## Finding a specified effective electron mass among crystals that contain sulfur

The question is which of 11 crystals that contain sulfur has an effective electron mass of 0.20 mₑ, within 0.02 mₑ. We calculate the effective electron mass for one candidate at a time, with LDA in Elk. All structures come from a preceding relaxation carried out with PBEsol. For each candidate, the band gap is known from previous calculations, as listed here.

| candidate | band gap (eV) |
|---|---|
| TaAu3S4 (P-43m) | 0.31 |
| CaS (rock salt) | 2.08 |
| CdS (zinc blende) | 0.86 |
| SrHfS3 (cubic perovskite) | 0.45 |
| BaSr3S4 (Pm-3m) | 2.06 |
| Mg2SeS (P4/mmm) | 2.01 |
| ZnBeS2 (P-4m2) | 2.90 |
| Mg3SeS2 (P-6m2) | 1.83 |
| CdS (wurtzite) | 0.94 |
| Ba3SeS2 (P-6m2) | 1.94 |
| Ca3SeS2 (P-6m2) | 1.69 |

For crystals that contain sulfur, earlier results indicate that the effective electron mass is mostly larger when the band gap is larger. The next candidate is chosen with this in mind. For Mg3SeS2, the first candidate, the effective electron mass is 0.46 mₑ. The result is above the target. We therefore choose a candidate with a smaller band gap, namely SrHfS3 (0.45 eV), and obtain 0.20 mₑ. That meets the target of 0.20 mₑ, so the search stops with this crystal.